Looking for a target mean nearest-neighbour distance among crystals of three elements

Out of 8 crystals of three elements, we want the one with a mean nearest-neighbour distance of 2.62 Å, give or take 0.01 Å. Each candidate gets its own PET-OMat-S run in UPET. The table lists the mean atomic mass for each candidate. We have those numbers already.

| candidate | structure | mean atomic mass (u) |
|---|---|---|
| NbAlO4 | C2/m | 30.6 |
| LaCo2Si2 | I4/mmm | 62.6 |
| Mg2AuGe | F-43m | 79.6 |
| CoCu2Sn | Heusler | 76.2 |
| Zn5Te4Se | Imm2 | 91.6 |
| Ga4CuAu | Pmn2_1 | 89.9 |
| AlGa3Sb4 | Cc | 90.4 |
| Ni6SiSe2 | I4mm | 59.8 |

We look at earlier results for crystals of three elements. Those with a higher mean atomic mass mostly show a larger mean nearest-neighbour distance. So we choose with that in mind.

1. For Ni6SiSe2, the mean nearest-neighbour distance is 2.39 Å. That's our starting point.
2. That's below the target. We go for a higher mean atomic mass: Mg2AuGe, with 79.6 u. Result: 2.91 Å.
3. Draw a straight line through the last two results. Target at a mean atomic mass of about 68.6 u. So we take LaCo2Si2, whose mean atomic mass is 62.6 u. That gives 2.46 Å.
4. The value is too low, so we move to a higher mean atomic mass. We take CoCu2Sn (76.2 u) and get 2.62 Å.

Good. This is the crystal we wanted.